We seek the biaxial strain in the (0001) plane at which the band gap of Ga3AsP2 (P3m1) equals 2.585 eV to within 0.020 eV. The calculations use PBE0@PBE as implemented in GPAW 26.7.0. The calculations start from structures that had been relaxed with PBEsol. Runs are limited to -2.25, -1.5, -0.75 and 0 %, and no intermediate settings are available.

We begin at 0 %, which gives 2.682 eV. At the extreme setting used first, the value was too high. Settings on one side are therefore the only ones left, and -0.75 % was tried next. It gave 2.627 eV. From the last two runs, a linear estimate puts the target at roughly -1.32 %. The run at -1.5 %, the nearest available setting, gives 2.517 eV. Between the neighbouring settings -1.5 % and -0.75 % the result passes the target of 2.585 eV, but neither of them falls within the tolerance. Of the two, -0.75 % comes closest, with 2.627 eV. Interpolating linearly, the target would be reached at about -1.04 %.

A summary of these runs, in the order in which they were performed, is given in the following table.

<table>
<tr><th>strain (%)</th><th>band gap (eV)</th></tr>
<tr><td>0</td><td>2.682</td></tr>
<tr><td>-0.75</td><td>2.627</td></tr>
<tr><td>-1.5</td><td>2.517</td></tr>
</table>